Searching among crystals that contain germanium for a given minimum direct gap

The question is which of 14 crystals that contain germanium has a minimum direct gap of 4.77 eV to within 0.20 eV. The minimum direct gap is obtained candidate by candidate from HSEsol calculations in VASP 6.6.1. All structures had been relaxed with PBEsol before the properties were calculated with a different method. Each candidate's mean atomic mass is known already. These values are listed below.

```
candidate              mean atomic mass (u)
Si2Ge3Sn (Imm2)                       65.46
GeO2 (P4_12_12)                       34.88
Hf2SiGeO8 (I-4m2)                     48.81
ZnCu2GeS4 (I-42m)                     49.17
TiGeO4 (P-42_1m)                      30.75
GeO2 (Pbcn)                           34.88
Ru4Si3Ge (R3)                         70.15
CsGeBr3 (R3m)                         89.05
GeSnO4 (Cmmm)                         42.56
RbGeI3 (R3m)                         107.76
Si3GeO8 (Cmmm)                        23.74
Ge2N2O (Cmc2_1)                       37.85
HfPtGe (half-Heusler)                148.73
Si3Ge (P-4m2)                         39.22
```

Within crystals that contain germanium, those with a higher mean atomic mass have in earlier results mostly shown a smaller minimum direct gap, so the mean atomic mass serves as a guide when choosing among the candidates.

The first candidate is Hf2SiGeO8, whose minimum direct gap comes out at 6.72 eV. The result is too high, so we pick CsGeBr3, which has a higher mean atomic mass of 89.05 u. Its calculation gives 0.84 eV. A straight line through the last two results puts the target at a mean atomic mass of about 62.15 u. Of the candidates left, Si2Ge3Sn comes nearest with 65.46 u, and it gives 1.11 eV. The value is too low. A lower mean atomic mass should help, so we take ZnCu2GeS4, whose mean atomic mass is 49.17 u, and obtain 1.58 eV. After four runs, the search stops without finding the crystal it was meant to find. The rule behind the search and the values obtained so far place the wanted mean atomic mass between 48.81 u and 49.17 u, but no remaining candidate has a mean atomic mass in that range. Of the crystals computed, Hf2SiGeO8 came closest, with 6.72 eV.